Calculations with LDA (VWN) in FLEUR are used to determine the biaxial strain in the (001) plane at which the Fermi velocity of AlFeCo2 (Heusler) equals 4.87 ×10⁵ m/s, within 0.08 ×10⁵ m/s. Before the values were computed, the structures were relaxed with r2SCAN. It is assumed that runs are possible at -3, -2, -1 and 0 % and at no other settings.

At 0 %, the calculation yields 5.10 ×10⁵ m/s.

The value from the first run, made at a limiting setting, is too high. The search is thus confined to one side, and -2 % is tried next, giving 4.29 ×10⁵ m/s.

A straight-line estimate from the last two runs gives approximately -0.6 %. The nearest possible setting, -1 %, is taken, and a value of 4.89 ×10⁵ m/s results.

The result agrees with the target within the tolerance, so the search is stopped after three runs.